## Determination of the biaxial strain in the (001) plane required for a target Fermi velocity in AlPt3 (Cu3Au type)

The biaxial strain in the (001) plane at which the Fermi velocity of AlPt3 (Cu3Au type) reaches 4.00 ×10⁵ m/s, within 0.01 ×10⁵ m/s, was determined from r2SCAN+rVV10 calculations performed with VASP 6.6.1. All calculations were performed on geometries previously relaxed with r2SCAN. No runs are possible at settings other than -1.6, -0.8, 0, +0.8 and +1.6 %.

At +1.6 %, a value of 3.90 ×10⁵ m/s was obtained. The first run was performed at an end of the range of settings and fell short of the target. The remaining candidates therefore lay on one side only, and the calculation was repeated with +0.8 %, giving 3.95 ×10⁵ m/s. A straight line through the last two runs reaches the target at about 0.00 %. The nearest available setting, 0 %, gave 3.97 ×10⁵ m/s. The last step went in the right direction but not far enough, so -1.6 % was tried next. It gave 4.04 ×10⁵ m/s. The target is reached at about -0.69 % according to a straight line through the last two results. At -0.8 %, the closest available setting, 4.00 ×10⁵ m/s was found. The target of 4.00 ×10⁵ m/s is thus met within the tolerance, and the search was concluded after five runs.